For RuO2 (rutile), the aim is a strain normal to the plane of 1.796 %, within 0.200 %, and the biaxial strain in the (001) plane needed for it is sought through calculations with GFN1-xTB in tblite 0.8.0. Runs could be performed at -2.4, -1.2, +1.2 and +2.4 % and at no other settings.

A first calculation at +1.2 % gives -0.883 %. Here the value was too low, and a crystal that is stretched in a plane usually gets thinner across it. The next setting chosen on that basis was -2.4 %, giving 1.695 %. That result is within the tolerance, and no further runs were needed.